Using r2SCAN in the unnamed plane-wave code, we calculate the defect formation energy of 9 titanium vacancies one at a time until one lies within 0.500 eV of 3.551 eV. Earlier calculations give the outward shift of the neighbours for every candidate. These values are collected in the following table.

| candidate | crystal structure | defect | mean outward shift of neighbours (Å) |
|---|---|---|---|
| HfTiSe4 | Pc | Ti vacancy, cell of 23 atoms | 0.140 |
| HfTi7Si8 | Pm | Ti vacancy (site 6 of 7), cell of 31 atoms | -0.059 |
| TiNbCN | C2/m | Ti vacancy, cell of 31 atoms | 0.083 |
| Y2Ti2O7 | Fd-3m | Ti vacancy, cell of 43 atoms | 0.178 |
| BaSrTi2O6 | R3m | Ti vacancy (site 1 of 2), cell of 39 atoms | 0.124 |
| TiPtGe | R3m | Ti vacancy, −0.5% biaxial strain in the (111) plane, cell of 23 atoms | 0.004 |
| ZrTi7N4 | Amm2 | Ti vacancy (site 3 of 4), cell of 23 atoms | 0.083 |
| Ti6CN5 | C2/m | Ti vacancy (next to 2 C and 4 N), cell of 23 atoms | 0.073 |
| HfTi5W2C8 | C2/m | Ti vacancy (site 1 of 3), cell of 31 atoms | 0.060 |

Earlier results for titanium vacancies show that those with a larger outward shift of the neighbours mostly have a higher defect formation energy. This guides the choice of the next candidate.

We start with the Ti vacancy in TiNbCN and obtain a defect formation energy of 4.320 eV. The result exceeds the target. We pick a crystal with a smaller outward shift of the neighbours, the Ti vacancy in Ti6CN5 at 0.073 Å, and obtain 4.632 eV. The Ti vacancy in Ti6CN5 went the wrong way relative to the target. The outward shift of the neighbours does not tell the whole story, so the search continues. We need a lower value and therefore a smaller outward shift of the neighbours. The next candidate, the Ti vacancy in TiPtGe (0.004 Å), yields 4.470 eV. Since the value is above the target, the next choice is the Ti vacancy in HfTi7Si8, whose outward shift of the neighbours is smaller at -0.059 Å. The result is 3.498 eV. The result matches the target of 3.551 eV, so this is the crystal sought. The search ends after four runs.